### Matching the minimum direct gap of Si4SnC5 (P3m1) to a target value through the strain along [0001] under uniaxial stress

The aim is a minimum direct gap of 2.554 eV for Si4SnC5 (P3m1), within 0.007 eV. The strain along [0001] under uniaxial stress required is searched for with GFN1-xTB in tblite 0.8.0. No settings other than -2, -1, 0, +1 and +2 % were considered in the runs.

The search is started at 0 %, which gives 2.495 eV. The value is too low. Since one run does not show which way to go, a second run is made at +2 %, giving 2.406 eV. From the last two runs, a straight line suggests about −1.3 %. The closest setting available is −1 %, which yields 2.529 eV. Linear estimation from the last two results gives about −1.6 %. At −2 %, the nearest setting available, 2.554 eV is obtained. This result lies within the tolerance, so no further runs are made.